**Biaxial strain in the (001) plane that gives TaNbAl6 (C2/m) the wanted strain normal to the plane**

This run series determines the biaxial strain in the (001) plane at which the strain normal to the plane of TaNbAl6 (C2/m) reaches 0.70 %, within 0.10 %. Each run is a PET-OMat-S calculation in UPET 0.3.1. The available settings are limited to -2, -1, +1 and +2 %.

Run one uses +2 %. It yields -1.28 %. The current value is too low. It is known that a crystal that is stretched in a plane usually gets thinner across it. The search therefore moves to -1 %, which gives 0.66 %. The target of 0.70 % is reached within the tolerance. The search stops after two runs.